This memo tracks a search through 8 crystals that contain silver for a band gap of 0.879 eV, within 0.040 eV. Each candidate is run separately with revPBE+D3(BJ) in CP2K 2026.2. We did not relax the structures in this step. That had already been done with PBEsol.

The table gives the mean atomic mass of each candidate, which is known in advance.

| candidate | structure | mean atomic mass (u) |
|---|---|---|
| GaAgO2 | P6_3/mmc | 52 |
| Ag2Pb | antifluorite | 141 |
| MgAg3 | I4/mmm | 87 |
| Li3AgF4 | Im-3m | 26 |
| AlCuAg | P3m1 | 66 |
| CuAgS | Cmcm | 68 |
| Cu2Ag2TeO6 | C2/m | 51 |
| Ag3Au | Pmmn | 130 |

Earlier results for crystals that contain silver show that a higher mean atomic mass mostly goes with a smaller band gap. We use that to guide the choice. We start with AlCuAg. Its band gap is 0.000 eV. That is too low, so we move to a crystal with a lower mean atomic mass: Li3AgF4, at 26 u. It gives 1.895 eV. The straight line through the two most recent results hits the target at about 47 u in mean atomic mass. Nearest remaining is Cu2Ag2TeO6, at 51 u, giving 0.734 eV. Closing note on this search. The results so far, read together with the guiding rule, put the mean atomic mass of the wanted crystal between 26 u and 51 u. Among the candidates not yet tried, none has a mean atomic mass in that range. Nearest so far: 0.734 eV, for Cu2Ag2TeO6.